Strain along [110] under uniaxial stress needed for a given uniaxial stress in CsKTeCl6 (F-43m)

We look for the strain along [110] under uniaxial stress that brings the uniaxial stress of CsKTeCl6 (F-43m) to -0.31 GPa, within 0.03 GPa, using PBE calculations in GPAW 26.7.0. Only the settings -2, -1, +1 and +2 % are available for runs.

A first run at +1 % yields 0.12 GPa. So far the value is too high, and more stretching needs more tensile stress. Hence the next run uses -1 %. Result: -0.14 GPa. A straight line through the last two runs reaches the target at about -2.3 %. The nearest available setting is -2 %, which gives -0.31 GPa. The result is close enough to -0.31 GPa, and the search is complete after three runs.